Target: a formation energy of −0.48 eV/atom, give or take 0.07 eV/atom. Candidates: 11 crystals that contain lead. Method: PBE+U in VASP, one crystal per run.

For every candidate, the volume per atom is available from earlier calculations. They are listed below.

| candidate | volume per atom (Å³) |
|---|---|
| SrLiEuPb3 (Fmmm) | 31.6 |
| V7PbO12 (C2/m) | 11.1 |
| Mn2Sn2PbO8 (C2) | 16.1 |
| Ni2Sn2PbO8 (R-3m) | 13.5 |
| VPb3O4F (I4/mcm) | 16.0 |
| Ba4CrPb3O12 (P2/m) | 15.4 |
| CaMn2PbO6 (Amm2) | 12.1 |
| V2PbO4 (Cmmm) | 15.7 |
| Fe2WPb3O9 (P-3m1) | 13.0 |
| CrGaPb2O5 (Ima2) | 14.2 |
| Gd2Pd3Pb2 (Pbam) | 22.9 |

The choice is guided by earlier results for crystals that contain lead, in which a larger volume per atom mostly meant a higher formation energy.

We start with V7PbO12, which gives −2.30 eV/atom. Too low. So next a crystal with a larger volume per atom: SrLiEuPb3, whose volume per atom is 31.6 Å³. It gives −0.39 eV/atom. Too high. So next a crystal with a smaller volume per atom: Mn2Sn2PbO8, whose volume per atom is 16.1 Å³. It gives −1.49 eV/atom. Too low, so we go to a larger volume per atom: Gd2Pd3Pb2 (22.9 Å³), which gives −0.53 eV/atom. So this is the crystal we were looking for.